For BeS (zinc blende), the question is which share of S replaced by O yields a lattice parameter a of 3.7937 Å within 0.0500 Å. Calculations with r2SCAN, carried out in the unnamed code, provide the answer. It should be kept in mind that the calculations were restricted to 0, 25, 75 and 100 %.

The search opens with a run at 75 %, which gives 4.0953 Å.

This is too high, and a single run does not show which way to go, so a second run is made at 100 %. It gives 3.7959 Å.

The value falls within the tolerance, and the search stops here, having used two runs.